This search determines the biaxial strain in the (001) plane that brings the band gap of LiNbO3 (Pna2_1) to 5.211 eV, within 0.030 eV. Calculations use HSE06@PBE and are performed in GPAW 26.7.0. Structures used in these calculations had been relaxed with PBEsol. Runs are available only at the following settings: -1.2, 0, +1.2 and +2.4 %.

Run 1, at 0 %: 5.133 eV. This is below the target. One run does not show in which direction to move, so a second run is made at -1.2 %. It gives 5.231 eV.

The tolerance is met. No further runs are made. The exact target value of 5.211 eV lies at about -0.96 %, according to interpolation between runs.